## Searching among crystals that contain indium for a given minimum direct gap

The search looks among 12 crystals that contain indium for one with a minimum direct gap of 0.215 eV, to within 0.030 eV. Candidates are calculated one after the other with PBE+D3 in GPAW. Earlier calculations provide the mean nearest-neighbour distance for all candidates, shown in the table.

```
candidate	structure	mean nearest-neighbour distance (Å)
InTe	P6_3/mmc	2.8185
GaIn3TeSe3	P3m1	2.6516
InS	P6_3/mmc	2.5333
GaInS2	P-6m2	2.4510
InS	R3m	2.5337
InTe	R3m	2.8190
Ga3InP4	P-43m	2.4164
InSe	R3m	2.6607
In2SeS	P-3m1	2.5976
Ga3InTe4	P3m1	2.6331
InAlN2	P3m1	1.9596
InSe	P6_3/mmc	2.6601
```

The choice is guided by a trend seen in earlier results for crystals that contain indium: those with a larger mean nearest-neighbour distance mostly show a smaller minimum direct gap. The first candidate is InSe (R3m), with a minimum direct gap of 0.261 eV. To bring the value down, a crystal with a larger mean nearest-neighbour distance is chosen: InTe (P6_3/mmc), at 2.8185 Å. It gives 0.220 eV. With this result the target is met, and the search among the crystals is complete.